In this exercise, we search 9 crystals that contain niobium for one with a density of 10.6 g/cm³, to within 0.2 g/cm³. Each candidate is calculated separately with PBEsol in VASP. Before starting, here is the mean atomic mass of every candidate:

| candidate | mean atomic mass (u) |
|---|---|
| Nb3Ga2W3 (R32) | 121.21 |
| ZrNbSiC (R3m) | 56.06 |
| TaNb2N3 (Cm) | 68.13 |
| HfTa2Nb2C5 (R-3m) | 78.63 |
| Nb2VN3 (P-3m1) | 46.46 |
| TiNbAl12W2 (I4/mmm) | 52.01 |
| NbCrWN3 (R32) | 61.79 |
| Ti2NbWO8 (C222) | 41.71 |
| ScNbAlGaSb2 (Cm) | 79.68 |

Among crystals that contain niobium, earlier results show the density mostly rising with the mean atomic mass: a higher mean atomic mass usually means a higher density. This guides the search. For Nb2VN3, our first candidate, the calculation gives 7.8 g/cm³. Since we are below the target, we move to a higher mean atomic mass and try TaNb2N3, with a mean atomic mass of 68.13 u. This gives 10.6 g/cm³. This lies within the tolerance of the target, so we have found our crystal.